The exercise asked which of 15 crystals that contain silicon had a density of 7.9 g/cm³, within 0.2 g/cm³. The density was calculated with PW91 in VASP 6.6.1, one candidate at a time. The known mean atomic mass of each candidate is given below.

```
candidate          mean atomic mass (u)
Zn2SiSnN4 (Pc)                    41.70
LaCu2Si2 (I4/mmm)                 64.43
Si3Ge5 (P3m1)                     55.93
Si3SnO8 (P2/m)                    27.58
ZrPtSi2 (Pmc2_1)                  85.62
TaNbSi (P3m1)                    100.65
CoSi2 (fluorite)                  38.37
Si5GeSn2 (Cm)                     56.31
CrSi2 (P6_222)                    36.06
Zr3Co2WSi3 (Amm2)                 73.29
TaIr6SiGe (P-6)                  159.44
TiCd2SiO6 (Fm-3m)                 39.68
CrSi2 (fluorite)                  36.06
SiS2 (I-42d)                      30.74
ZrHf2SiO8 (Pmmm)                  50.36
```

For crystals that contain silicon, earlier results indicated that a higher mean atomic mass mostly went with a higher density. We used this to choose among the candidates.

1. We began with Zn2SiSnN4 and obtained 5.7 g/cm³.
2. The value lay below the target, so the search moved to a higher mean atomic mass. For LaCu2Si2, with 64.43 u, the calculation gave 6.2 g/cm³.
3. The last value fell short of the target, so ZrPtSi2, with its higher mean atomic mass of 85.62 u, was calculated next, giving 8.4 g/cm³.
4. Drawing a straight line through the last two results, we estimated that the target lay at a mean atomic mass of about 80.80 u. The closest remaining candidate was Zr3Co2WSi3 (73.29 u), which gave 7.8 g/cm³.

The result was within the tolerance of the target, which identified this crystal as the one sought.